Finding the pressure at which CdPtH6 (R-3) reaches a target lattice parameter a

At which pressure does the lattice parameter a of CdPtH6 (R-3) reach 4.35 Å, within 0.01 Å? Calculations with PBEsol in CP2K are used to find it. No settings other than 0, 1.5, 3 and 6 GPa can be run.

The first run, at 0 GPa, gives 4.54 Å. The search moves to 3 GPa, because the value is too high and pressure usually shortens the lattice parameters. At 3 GPa the result is 4.43 Å. A linear estimate from the last two runs puts the target near 5.2 GPa. The next run is at 6 GPa, the closest setting available, and gives 4.35 Å. That meets the target of 4.35 Å. Search complete.

All runs described above are listed below in the order in which they were made.

```json
[
  {"pressure (GPa)": 0, "a (Å)": 4.54},
  {"pressure (GPa)": 3, "a (Å)": 4.43},
  {"pressure (GPa)": 6, "a (Å)": 4.35}
]
```